We want the biaxial strain in the (100) plane at which ZrGeO4 (I4_1/a) has a volume per atom of 10.253 Å³, to within 0.020 Å³. The runs below use PET-OMAD-S in UPET. For this question, the choice is limited to -1.6, -0.8, 0, +0.8 and +1.6 %, since those are the only settings at which runs are possible.

Run 1 is at −1.6 % and yields 10.191 Å³. The current value is too low, and stretching a crystal usually gives it more volume. This points to 0 % as the next setting. The run gives 10.389 Å³. Fitting a straight line to the last two runs gives about −1.10 %. The nearest available setting, −0.8 %, yields 10.290 Å³. This search finds no acceptable setting. The results for the adjacent settings −1.6 % and −0.8 % lie on either side of 10.253 Å³, and both fall outside the tolerance. −0.8 % is closer, with 10.290 Å³. By linear interpolation, the target corresponds to roughly −1.10 %.